This search uses PBEsol in VASP to find the biaxial strain in the (0001) plane at which Cu (hcp) reaches a Fermi velocity of 10.057 ×10⁵ m/s within 0.006 ×10⁵ m/s. The available settings are -1.6, -0.8, 0, +0.8 and +1.6 %. Any answer therefore has to be one of these values.

To start, we try 0 %, which gives 10.022 ×10⁵ m/s. This is too low, and a single run does not tell us which way to go. So we make a second run, at -0.8 %, which gives 10.054 ×10⁵ m/s. That is close enough to the target of 10.057 ×10⁵ m/s, and no further runs were needed. In total the search took two runs.